## Targeting a given bulk modulus within crystals that contain gallium

Among 15 crystals that contain gallium, a crystal with a bulk modulus of 180.18 GPa, within 6.00 GPa, was sought. The bulk modulus was calculated for one candidate at a time with PBEsol in the unnamed code. The candidates and their formation energies, as obtained in earlier calculations, are as follows.

| candidate | formation energy (eV/atom) |
|---|---|
| GaCuTeSe (I2_12_12_1) | −0.324 |
| CaLiGa (P-6m2) | −0.259 |
| Lu4ScAl2GaO12 (R3) | −3.153 |
| Li3Al2GaO6 (C2/m) | −2.538 |
| Ga2CuPSeS (C222_1) | −0.483 |
| Al3GaIn2P6 (P31m) | −0.410 |
| Al2Ga4As5P (C222) | −0.367 |
| Al2GaInCu4O8 (C2/m) | −1.642 |
| AlGa5SbP5 (P3m1) | −0.334 |
| Rb4VGaF12 (P-3m1) | −2.835 |
| SrAlGaGe2O8 (P3) | −2.263 |
| Ga2In3P5 (Imm2) | −0.273 |
| SrGa2Ag3 (P6/mmm) | −0.265 |
| Ga5As4P (Imm2) | −0.331 |
| Al2GaCo3 (P4/mmm) | −0.527 |

The choice of candidates relied on earlier results for crystals that contain gallium, in which the bulk modulus is mostly lower where the formation energy is higher.

The search starts with SrAlGaGe2O8, which gives 87.32 GPa. To raise the result, a candidate with a lower formation energy was selected: Lu4ScAl2GaO12, with −3.153 eV/atom. It gives 182.57 GPa. With this result within the tolerance, the search is complete. It required two runs.